### Selecting among point defects in crystals that contain zinc by defect formation energy

Task: find which of 10 point defects in crystals that contain zinc has a defect formation energy of 2.780 eV, within 0.100 eV. Defect formation energy is calculated one candidate at a time with PET-MAD-S 1.6 in UPET 0.3.1. Earlier calculations give the maximum shift of a host atom for each candidate:

| candidate | crystal structure | defect | max. shift of a host atom (Å) |
|---|---|---|---|
| ZnCu | R-3m | Cu vacancy, cell of 31 atoms | 0.05 |
| Cu2ZnSnS4 | I-4 | Sn interstitial, cell of 33 atoms | 1.86 |
| HfZn2 | cubic Laves | Hf vacancy, cell of 23 atoms | 0.18 |
| ZnPd | P4/mmm | Zn-on-Pd antisite, cell of 32 atoms | 0.06 |
| SrZn2P2 | P-3m1 | Zn interstitial, cell of 31 atoms | 0.12 |
| Mg2ZnAg | Heusler | Mg-on-Zn antisite, cell of 32 atoms | 0.10 |
| BaZn2As2 | I4/mmm | Zn vacancy, cell of 24 atoms | 0.16 |
| Mg5ZnCdSe7 | Imm2 | Se vacancy (site 2 of 7), cell of 27 atoms | 1.05 |
| ZnPt5P | P4/mmm | Zn-on-P antisite, cell of 28 atoms | 0.06 |
| Zn3Hg2SeS4 | R3m | Se-on-S antisite (next to 1 Hg and 3 Zn), cell of 30 atoms | 0.09 |

For point defects in crystals that contain zinc, earlier results link a larger maximum shift of a host atom to a higher defect formation energy in most cases. This trend guides which candidate comes next. The first candidate is the Zn-on-Pd antisite in ZnPd, with a defect formation energy of 0.043 eV. The value is too low. The Sn interstitial in Cu2ZnSnS4, whose maximum shift of a host atom is larger at 1.86 Å, gives 2.727 eV. The Sn interstitial in Cu2ZnSnS4 gives 2.727 eV, which meets 2.780 eV. Total: two runs.